We look for a crystal with a Young's modulus of 125.6 GPa, within 3.0 GPa, among 8 crystals of three elements, calculating one candidate after another with AM05 in Quantum ESPRESSO.

The mean nearest-neighbour distance of every candidate is known from earlier calculations and is listed here.

| candidate | structure | mean nearest-neighbour distance (Å) |
|---|---|---|
| Li2AlPd | F-43m | 2.62 |
| Li2AlPt | F-43m | 2.59 |
| ZrCoAs | half-Heusler | 2.50 |
| CsGeI3 | cubic perovskite | 3.19 |
| MgCdSe2 | P-4m2 | 2.60 |
| LuYO3 | P3m1 | 2.22 |
| VFeBi | half-Heusler | 2.53 |
| BaGeO3 | Amm2 | 1.96 |

Previous results for crystals of three elements suggest a useful rule: where the mean nearest-neighbour distance is larger, the Young's modulus is mostly lower. The search makes use of this.

1. For VFeBi, the first crystal calculated, the Young's modulus is 84.5 GPa.
2. The last result is too low. Going to a smaller mean nearest-neighbour distance means LuYO3, with 2.22 Å, and its result is 126.4 GPa.

This is the crystal being sought, so the search ends here.